## Target ionisation energy within films with (001) faces

Among 9 films with (001) faces, one with an ionisation energy of 6.41 eV, within 0.10 eV, is sought. Each candidate gets its own HSE06@PBE calculation in GPAW. Before these runs, all structures were relaxed using PBEsol.

Each candidate and its band gap, computed earlier:

\begin{tabular}{lrrr}
\hline
candidate & crystal structure & film & band gap (eV) \\
\hline
K2MgH2F2(001) & I4/mmm & 19.9 Å & 4.45 \\
LiCl(001) & rock salt & 10.2 Å & 7.10 \\
SrO(001) & rock salt & 10.3 Å & 3.79 \\
Al2SiO5(001) & Cmcm & 13.6 Å & 6.85 \\
Na2SO4(001) & Fddd & 9.3 Å & 6.56 \\
HfGeO4(001) & I4\_1/a & 5.2 Å & 5.27 \\
ZnO(001) & rock salt & 19.2 Å & 2.59 \\
MgZr2O5(001) & Cmcm & 5.2 Å & 5.06 \\
LiBr(001) & rock salt & 8.1 Å & 6.01 \\
\hline
\end{tabular}

Earlier results for films with (001) faces show that those with a larger band gap mostly have a higher ionisation energy. This guides the choice.

1. Starting with SrO(001): 4.82 eV.
2. To raise the result, the next crystal has a larger band gap: HfGeO4(001), at 5.27 eV. Its calculation gives 8.71 eV.
3. Following a straight line through the last two results, a band gap of about 4.39 eV should fit. K2MgH2F2(001), with 4.45 eV, is the nearest remaining and gives 5.15 eV.
4. The last two results give a linear estimate of about 4.74 eV for the band gap. Among the remaining crystals MgZr2O5(001) is closest, at 5.06 eV. It gives 6.68 eV.

Target 6.41 eV not reached. The rule behind the search and the results to date point to a band gap between 4.45 eV and 5.06 eV. No untried candidate lies there. The closest result came from MgZr2O5(001), with 6.68 eV.